This search looks for the biaxial strain in the (10-10) plane that gives Zr3Ti3Hg2 (R32) a volume per atom of 18.69 Å³, with a tolerance of 0.03 Å³. All runs use LDA in VASP. The available settings are limited to -1, 0, +1 and +2 %.

At 0 %, the first result is 18.47 Å³.

It is known that stretching a crystal usually gives it more volume. The value so far being too low, +2 % was chosen next and gave 18.90 Å³.

A straight line through the last two runs reaches the target at about +1.0 %. The nearest available setting, +1 %, gives 18.68 Å³.

This meets the target of 18.69 Å³ within the tolerance, and the search stops after three runs.